This search covers 8 sheets that contain tellurium, and the aim is an ionisation energy of 4.839 eV within 0.020 eV. Candidates are calculated one by one with vdW-DF-C09 in SIESTA 5.4.2. From earlier calculations, the band gaps of the candidates are as follows.

```
candidate          form  band gap (eV)
MoTe2      single layer          1.125
Bi2Te3     single layer          1.071
GeTe       single layer          0.793
SnBi2Te4   single layer          0.874
SrBi2Te4   single layer          1.278
BiSbTe3    single layer          0.923
GeBi2Te4       2 layers          0.638
PbBi2Te4   single layer          1.128
```

The choice draws on earlier results for sheets that contain tellurium: those with a larger band gap mostly show a higher ionisation energy.

For SrBi2Te4, the first candidate, the ionisation energy comes out as 5.633 eV. Since the result is above the target, the next candidate has a smaller band gap. The choice is SnBi2Te4 (0.874 eV), which gives 5.164 eV. With the result too high, GeBi2Te4 is chosen for its smaller band gap of 0.638 eV. It yields 4.852 eV. With this result, the crystal sought has been found.